**Biaxial strain in the (001) plane required for a target density in K3TaNb2O9 (Cm)**

We want to find the biaxial strain in the (001) plane that brings the density of K3TaNb2O9 (Cm) to 4.98 g/cm³, within 0.01 g/cm³. The density is calculated with SevenNet-0, using SevenNet. Calculations can be run only at the following settings: 0, +1, +2 and +3 %.

The first run, at 0 %, gives 5.16 g/cm³. With the result too high, the choice of the next setting follows from the fact that stretching a crystal usually lowers its density. Running +1 % gives 5.12 g/cm³.

The last step went the right way but not far enough, so the next run is at +2 %, further on. It gives 5.05 g/cm³. A linear estimate from the last two runs puts the target at about +3.0 %. We run the nearest available setting, +3 %, and get 4.98 g/cm³. That result is close enough to 4.98 g/cm³, and the search stops.